For Rb5AgTe3 (P-62m), the pressure is sought that gives a lattice parameter a of 9.13 Å, with a tolerance of 0.03 Å. All runs use PBEsol in the unnamed plane-wave code. No setting other than 0, 1, 2 and 4 GPa can be used in the runs.

Run 1, at 2 GPa, gives 9.34 Å. The current result is too high. It is known that pressure usually shortens the lattice parameters, so the search moves to 4 GPa, where the value is 9.14 Å. That lies within the tolerance, and no further runs are needed.